The aim was to find the pressure at which the lattice parameter a of NbW2Mo (Pm) reached 2.7498 Å, within 0.0010 Å. This was determined by calculations with r2SCAN in VASP. The calculations were restricted to 0, 2, 4 and 6 GPa, and no other settings were available.

The search began at 0 GPa, where the result was 2.7631 Å.

The current value was too high, and because pressure usually shortens the lattice parameters, the search turned to the side this implied. At 2 GPa the result was 2.7563 Å.

Drawing a straight line through the two most recent results gave an estimate of about 3.9 GPa. At 4 GPa, the nearest setting available, the value was 2.7499 Å.

The value was within the tolerance, so the search concluded after three runs.